Ir (fcc): mean nearest-neighbour distance as a function of share of Ir replaced by Co

Calculations with PBEsol, performed in VASP, were used to establish at which share of Ir replaced by Co the mean nearest-neighbour distance of Ir (fcc) came to 2.47 Å within a tolerance of 0.01 Å. Only the settings 0, 25, 50, 75 and 100 % were accessible to the calculations.

The search began at 25 %, where the result was 2.65 Å. The result exceeded the target. With only one run, the direction of change was not yet known, so a further run was made at 50 %, which gave 2.56 Å. A linear estimate put the target at approximately 75 %. The closest setting that could be used was 75 %, where the result was 2.51 Å. The last two results, joined by a straight line, pointed to roughly 95 %. Since 100 % was the nearest available setting, the run was made there, giving 2.45 Å. Between the neighbouring settings 75 % and 100 % the value passed the target of 2.47 Å, yet both results remained outside the tolerance. Setting 100 % gave the closest value, 2.45 Å, and a straight line through the two results reached the target near 92 %.